Here we search for the strain along [110] under uniaxial stress that gives MgZnO2 (P4/mmm) a minimum optical phonon frequency of 181.38 cm⁻¹, to within 0.80 cm⁻¹. The calculations are done with PBE, using VASP. To answer this, we work with a short list of settings: -2.4, -1.6, -0.8 and 0 %. No other settings can be used for the runs.

We begin at −1.6 %. This first run gives 171.73 cm⁻¹.

This is too low. From one run alone we cannot tell which way to move, so a second run is made at 0 %. It gives 181.23 cm⁻¹.

That result lies within the tolerance, and we can stop here. The search took two runs.